Among 9 crystals of four elements, we look for a formation energy of -3.644 eV/atom, within 0.100 eV/atom, by computing one candidate at a time with LDA in SIESTA 5.4.2. Earlier calculations provide the mean nearest-neighbour distance of each candidate, listed in the following table.

```
candidate,mean nearest-neighbour distance (Å)
Rb2NbBiO6 (Fm-3m),2.18
TaNbH2S6 (R3),1.96
YSc2GaN4 (P4/mmm),2.12
In4CoAg6Au (Cm),2.79
InBi2SbSe6 (R3m),2.84
ZrHfSi2O8 (I-4m2),1.70
CdHgSeS (P3m1),2.55
In3AgAs2Se2 (P-4m2),2.61
Sr3Ti2PbO9 (P4/mmm),2.11
```

In earlier results for crystals of four elements, crystals with a larger mean nearest-neighbour distance mostly show a higher formation energy. The search relies on this trend.

We start with In4CoAg6Au and obtain a formation energy of 0.011 eV/atom. The value exceeds the target. We therefore choose ZrHfSi2O8, whose mean nearest-neighbour distance is smaller at 1.70 Å, and obtain -3.609 eV/atom. The crystal thus meets the target of -3.644 eV/atom, and no further candidate is needed.